Target: a static permittivity of 19.72 for LuYO3 (P3m1), within 0.05. Setting varied: strain along [0001] under uniaxial stress. Each run is calculated with PBEsol in VASP. Runs are available only at the following settings: 0, +0.8, +1.6 and +2.4 %.

The initial run is made at +2.4 % and gives 20.06. With the first run at an end of the range and its value too high, only one direction is left to explore. The workflow continues with +0.8 %: 19.31.

The last two runs define a straight line that meets the target at about +1.67 %. The nearest possible setting, +1.6 %, yields 19.70. The target of 19.72 is met within the tolerance after three runs.